The target is a density of 4.103 g/cm³ for ZnS (zinc blende), to within 0.060 g/cm³. Runs with PET-MAD-S 1.6 in UPET at different values of the share of S replaced by Se are used to locate it. Only the settings 0, 25, 50, 75 and 100 % were available for the runs.

Starting at 50 %, we obtain 4.749 g/cm³.

The value is above the target. Since one run alone does not indicate the direction, we try 100 %, which gives 5.270 g/cm³.

The result went in the wrong direction, so we try 0 % on the opposite side, which yields 4.131 g/cm³.

The result is close enough to the target of 4.103 g/cm³, and the search stops after three runs.